Among 9 crystals of three elements, one with a Debye temperature of 270.2 K to within 20.0 K is sought. Each candidate in turn is calculated with PBEsol in the unnamed plane-wave code. For each candidate the volume per atom is already known from earlier work of this kind and appears in the table that follows.

| candidate | structure | volume per atom (Å³) |
|---|---|---|
| Zr2TlC | P6_3/mmc | 18.1 |
| MgWS4 | P2/c | 20.0 |
| Ta4SiC3 | P6_3/mmc | 12.2 |
| Ta2NbP3 | P-3m1 | 15.8 |
| Al5InSb6 | Pmm2 | 30.0 |
| InNiSb | half-Heusler | 19.7 |
| YAlO3 | Imma | 10.1 |
| Mo2Si3Ge | Amm2 | 13.7 |
| Al2SiO5 | Cmcm | 9.3 |

Among crystals of three elements, a larger volume per atom has mostly gone together with a lower Debye temperature in earlier results, and the choice of candidates follows this trend. The first candidate is Zr2TlC, whose Debye temperature comes out as 377.6 K. Too high a result calls for a larger volume per atom. The choice falls on MgWS4, whose volume per atom is 20.0 Å³, and it gives 242.1 K. By a linear estimate, a volume per atom of about 19.6 Å³ should meet the target. Among the remaining crystals, InNiSb lies nearest with 19.7 Å³. Its result is 262.6 K. It is thus the crystal that was looked for.